Tuning the minimum direct gap of CsCdCl3 (cubic perovskite) by pressure

Sought: the pressure that gives CsCdCl3 (cubic perovskite) a minimum direct gap of 2.193 eV ± 0.008 eV. Method: PBEsol. Program: FLEUR MaX-R8.1. Structures: relaxed with r2SCAN prior to the calculations reported here. Calculations are available only at 0, 0.5, 1 and 1.5 GPa.

At 0 GPa, the calculation yields 2.134 eV. Run 1 was placed at a boundary setting and returned a value below the target. All remaining candidates lie on one side of it. The next run, at 1 GPa, returned 2.244 eV.

A straight line through the last two results puts the target near 0.54 GPa. At 0.5 GPa, the nearest setting available, the value is 2.190 eV. This meets the target: at 0.5 GPa, the value is 2.190 eV. The search took three runs.